For SiO2 (rutile), the thickness of a film with (100) faces is sought at which the mean nearest-neighbour distance equals 1.758 Å within a tolerance of 0.001 Å. The calculations use PBE in VASP. At settings other than 6.3, 10.6, 14.8 and 19 Å, no runs could be done.

Starting at 6.3 Å, one obtains 1.739 Å. Since the search began at an end of the range and the result there is too low, only one side of the range is left to examine. The calculation at 10.6 Å gives 1.750 Å. The change was in the right direction but insufficient, so the setting is moved further to 19 Å. This gives 1.761 Å. The target falls between the values obtained at 10.6 Å and at 19 Å. At 14.8 Å, an intermediate setting, the result is 1.757 Å. The deviation from the target is now within the tolerance, and the search is concluded.